This search covers 12 crystals of space group P3m1. The target lattice parameter a is 4.0245 Å, within 0.0400 Å. Candidates are calculated one after the other with PBE+D4 in CP2K.

Known mean atomic mass of the candidates:

```
candidate   mean atomic mass (u)
AlIn2Sb2As                  95.8
Al2PN                       24.7
Cd3HgSe2S2                  95.0
InBPN                       42.7
Hg2PCl                     116.9
BAsPN                       32.7
Al3SbP2                     44.1
LiGaSeS                     46.9
Cd6Se5S                     91.8
Cu2AuI3                    117.5
Ga2PN                       46.1
Al2GaAs3                    58.1
```

Earlier data on crystals of space group P3m1: mean atomic mass and lattice parameter a mostly rise together. So a higher mean atomic mass points to a larger lattice parameter a. This guides the selection.

Start with Hg2PCl. The run gives 4.3217 Å.

The last result is too high, so the search moves to a lower mean atomic mass. AlIn2Sb2As (95.8 u) gives 4.4418 Å.

This step went away from the target, although the rule of thumb said otherwise. So the mean atomic mass does not explain everything. AlIn2Sb2As is set aside, and the search continues. With the value too high, the next candidate is Al2GaAs3, with a lower mean atomic mass (58.1 u). It yields 4.0138 Å.

It meets the target of 4.0245 Å within the tolerance. The search stops after three runs.